### Matching a wanted electron affinity within a set of films with (11-20) faces

The target is an electron affinity of 2.619 eV, within 0.070 eV, and the candidates are 11 films with (11-20) faces. Calculations with PBEsol in SIESTA 5.4.2 are run for one of them at a time. The geometry of each crystal comes from an earlier relaxation with PBE. From earlier calculations we already know the band gap of every candidate. They are collected here.

| candidate | crystal structure | film | band gap (eV) |
|---|---|---|---|
| ScZnInO4(11-20) | R3m | 5.2 Å | 1.7 |
| MgZrO3(11-20) | R3c | 10.7 Å | 3.8 |
| Ga3AlAs4(11-20) | P3m1 | 8.1 Å | 1.5 |
| Cs2PtI3Cl3(11-20) | R3m | 4.0 Å | 1.5 |
| Ga5Sb3As2(11-20) | R3m | 6.4 Å | 0.2 |
| MgZrN2(11-20) | R-3m | 8.0 Å | 0.7 |
| Al3Ga2As5(11-20) | R3m | 6.1 Å | 0.3 |
| Ga2In3AsP4(11-20) | R3m | 8.2 Å | 1.3 |
| ZnSiN2(11-20) | P3m1 | 7.7 Å | 1.1 |
| MgZnO2(11-20) | R3m | 6.5 Å | 2.1 |
| InBPN(11-20) | R3m | 10.2 Å | 0.3 |

In earlier results for films with (11-20) faces, the band gap and the electron affinity mostly move in opposite directions: a larger band gap tends to come with a smaller electron affinity. This informs which candidate we take.

1. Our first choice is Ga5Sb3As2(11-20). The result is 4.503 eV.
2. That is too high, so we turn to a crystal with a larger band gap: MgZnO2(11-20), whose band gap is 2.1 eV. It gives 3.267 eV.
3. Since the value is too high, we pick a candidate with a larger band gap. That is MgZrO3(11-20), at 3.8 eV, which yields 2.635 eV.

So this is the crystal in question, and no further candidates need to be checked.